Choosing the biaxial strain in the (0001) plane that gives CaMgC2O6 (R-3) a wanted volume per atom

At which biaxial strain in the (0001) plane does the volume per atom of CaMgC2O6 (R-3) come to 10.540 Å³, within 0.010 Å³? This is answered with calculations in GPAW, using PBEsol. Runs can be carried out at -3, -2, -1 and 0 % and at no other settings.

The search starts at -2 %. The result is 10.455 Å³.
The current value is too low. From physics, stretching a crystal usually gives it more volume. The search therefore moves to -1 %. This run gives 10.546 Å³.
This is within the tolerance of the target. The search stops here.
An interpolation between the runs puts exactly 10.540 Å³ at about -1.07 %.